**InN (wurtzite): matching a target mean nearest-neighbour distance through the biaxial strain in the (10-10) plane**

The task was to find the biaxial strain in the (10-10) plane that brought the mean nearest-neighbour distance of InN (wurtzite) to 2.139 Å, within 0.001 Å. Each run was a PET-OMAD-S calculation done in UPET. We restricted ourselves to -4.5, -3, -1.5 and 0 %, because no calculations could be carried out at any other setting.

Our first run was at 0 %. It gave 2.159 Å. At this point the value was too high. We knew that stretching a crystal usually moves its atoms apart, so we chose -1.5 % as the next setting, on the side that this pointed to. It gave 2.148 Å. A straight line through the last two runs reached the target at about -2.7 %. The nearest setting available was -3 %, which gave 2.139 Å. Since this was close enough to the target of 2.139 Å, no further runs were needed.